The aim is to find, among 14 crystals of space group P4/mmm, one with a mean nearest-neighbour distance of 2.874 Å, give or take 0.040 Å. Candidates are calculated one by one with LDA in SIESTA 5.4.2. For every candidate, the mean atomic mass is known in advance, as the table shows.

| candidate | mean atomic mass (u) |
|---|---|
| Al2TeSe | 65 |
| InAu2Pd | 154 |
| Ge2SnSe3 | 83 |
| CaCuS2 | 42 |
| NiRu | 80 |
| TiNiSi2 | 41 |
| CaMgF4 | 23 |
| ZrZn4Sb2P2 | 73 |
| Sr3Ti2PbO9 | 47 |
| NiAu2Sn | 143 |
| LiTi2AlO6 | 23 |
| Tl2BiSb | 185 |
| InTlSb2 | 141 |
| NiSi | 43 |

In earlier results for crystals of space group P4/mmm, a larger mean nearest-neighbour distance mostly came with a higher mean atomic mass, so the mean atomic mass serves as a guide. For the first candidate, LiTi2AlO6, the calculated mean nearest-neighbour distance is 2.009 Å. That is too low, so a crystal with a higher mean atomic mass is next: NiAu2Sn, whose mean atomic mass is 143 u. It gives 2.788 Å. The last two results, taken on a straight line, suggest a mean atomic mass of roughly 156 u. Nearest to that among the rest is InAu2Pd (154 u), giving 2.866 Å. This crystal meets the target, so the search is done.